Selecting from crystals of space group P312 by density

This search identifies, among 16 crystals of space group P312, a crystal whose density equals 5.470 g/cm³ within 0.100 g/cm³, calculating one candidate at a time (PBEsol, VASP). Already known for all candidates is the mean atomic mass, shown below.

| candidate | mean atomic mass (u) |
|---|---|
| Co3Ni3N2 | 47.6 |
| CaZrMoO6 | 35.9 |
| TaCrAl10 | 41.9 |
| CaHfMoO6 | 45.6 |
| V6CN2 | 38.4 |
| LaCrTeO6 | 46.1 |
| CaTiMoO6 | 31.1 |
| PbSbAsO6 | 55.5 |
| Li2FeP2Te6 | 81.6 |
| ScAlCu2O4 | 32.9 |
| CdMoSiO6 | 36.9 |
| SrLiAlF6 | 26.2 |
| LiZnAlF6 | 23.7 |
| CaLiAlF6 | 20.9 |
| MoSnPbO6 | 57.5 |
| SiGeO4 | 27.5 |

Guided by earlier results, in which crystals of space group P312 with a higher mean atomic mass mostly show a higher density, the search proceeds accordingly.

The calculation begins with SrLiAlF6 and yields 3.422 g/cm³. To raise the result, the next candidate has a higher mean atomic mass: Co3Ni3N2 at 47.6 u, yielding 8.456 g/cm³. A straight line through the last two results puts the target at a mean atomic mass of about 34.9 u. Of the remaining candidates, CaZrMoO6 (35.9 u) comes nearest and gives 4.492 g/cm³. Linear estimation suggests a mean atomic mass of about 38.8 u. Among those left, V6CN2 (38.4 u) is closest, with a result of 6.187 g/cm³. The result exceeds the target. Next is CdMoSiO6, with a lower mean atomic mass of 36.9 u, which yields 5.469 g/cm³. This crystal meets the target of 5.470 g/cm³, ending the search after five runs.